Biaxial strain in its plane as a route to a target ionisation energy in MnH2O2 (single layer)

For MnH2O2 (single layer), the aim is an ionisation energy of 1.825 eV, within 0.006 eV, and the biaxial strain in its plane needed for it is sought through calculations with PBEsol in VASP. Runs could be performed at -1, 0, +1 and +2 % and at no other settings.

To begin with, a run at 0 % gives 1.718 eV. Since the value is too low and a single run gives no direction, a second one follows at +2 %, yielding 1.827 eV. That result is within the tolerance, and no further runs were needed. Between the runs, interpolation gives about +1.96 % as the point where 1.825 eV is reached exactly.